Screening crystals that contain phosphorus for a target bulk modulus

Which of 13 crystals that contain phosphorus has a bulk modulus of 69 GPa, within 6 GPa? To find out, we calculate the bulk modulus of one candidate after another with PET-OMat-S in UPET.

For each candidate, the formation energy is already known from previous calculations. The values are:

| candidate | structure | formation energy (eV/atom) |
|---|---|---|
| GaInBiP | Pmm2 | -0.05 |
| Al8SbAs2P5 | R3m | -0.50 |
| Al2SbP | Pmm2 | -0.33 |
| Ga5SbAs3P | R3m | -0.28 |
| GaIn4P5 | R3m | -0.25 |
| Al6Sb3AsP2 | Pmm2 | -0.32 |
| Mg6Sb2AsP | C2/m | -0.36 |
| Ta4As3P | C2 | -0.61 |
| Nb4AsP3 | Pmm2 | -0.90 |
| K3GaP2 | C2/c | -0.39 |
| Al6P5N | P31m | -0.69 |
| K2NaAlP2 | Ibam | -0.56 |
| AlGa3In2P6 | Pm | -0.37 |

Earlier results for crystals that contain phosphorus show that those with a higher formation energy mostly have a lower bulk modulus. This guides the choice of the next candidate.

We start with K3GaP2, which gives 14 GPa.

Since the value is too low, the next candidate is Ta4As3P, with a lower formation energy of -0.61 eV/atom. Its result is 181 GPa.

A straight line through the last two results places the target at a formation energy of about -0.46 eV/atom. The closest remaining candidate is Al8SbAs2P5 (-0.50 eV/atom), which gives 72 GPa.

Al8SbAs2P5 meets the target with 72 GPa.